The question was which of 14 crystals of space group R3m has a mean nearest-neighbour distance of 2.2472 Å, within 0.0300 Å. I calculated the mean nearest-neighbour distance one candidate at a time with PBE in CP2K 2026.2.

The table gives the mean atomic mass, known beforehand, for each candidate.

```
candidate	mean atomic mass (u)
CaScAgN2	44.2
ScAgS2	54.2
CoNiRu2Si8	45.4
YAlN2	36.0
HfTi3CN3	47.0
LiCuBrCl	46.5
CdSnTeS	97.7
Tl3AsS3	112.0
ZrNbSiN	56.6
ZnSnTeSe	97.7
Ga2CO	41.9
Al4Ga3As3P4	47.6
TaNbMoC2	78.8
Zr2Si3Ge5	63.0
```

To choose, I relied on what earlier results show for crystals of space group R3m: where the mean atomic mass is higher, the mean nearest-neighbour distance is mostly larger too.

The first candidate was CdSnTeS, and its mean nearest-neighbour distance came out as 2.8892 Å. With the result too high, YAlN2 came next because of its lower mean atomic mass (36.0 u). It gave 2.0047 Å. A straight line through the last two results puts the target at a mean atomic mass of about 52.9 u. Of the candidates left, ScAgS2 comes nearest (54.2 u), and it gave 2.5240 Å. Drawing a straight line through the last two points suggests a mean atomic mass of roughly 44.5 u. The closest remaining candidate is CaScAgN2, at 44.2 u, which gave 2.2399 Å. That matches the target of 2.2472 Å, so the search among the crystals ended here after four runs.